For SiGe3O8 (P2/m), we look for the biaxial strain in the (100) plane that gives a mean nearest-neighbour distance of 1.8287 Å, to within 0.0010 Å. Each run is an r2SCAN calculation in VASP. Only the settings -1, 0, +1 and +2 % are open to calculation, and no values in between can be tried.

Our first calculation is made at 0 %. It gives 1.8352 Å.

So far the value is too high. Physics gives a clear hint here: stretching a crystal usually moves its atoms apart. Following that hint, we move to -1 % and obtain 1.8284 Å. That is close enough to the target of 1.8287 Å, so we stop.